## Reaching a set density in Y4ZrHfO10 (Amm2) by varying the share of Y replaced by Sc

The question is which share of Y replaced by Sc gives Y4ZrHfO10 (Amm2) a density of 5.19 g/cm³, to within 0.03 g/cm³. I answered it with PBE calculations in VASP. Runs are only available at 0, 25, 50, 75 and 100 %.

At 25 % the result is 5.04 g/cm³. That falls short, and the direction isn't clear from one run. At 50 % I get 4.91 g/cm³. Wrong way. Going to the other side, 0 % gives 5.17 g/cm³. This is within the tolerance, and the search is done.

All runs, in the order they were made:

```
share replaced (%)  density (g/cm³)
25                             5.04
50                             4.91
0                              5.17
```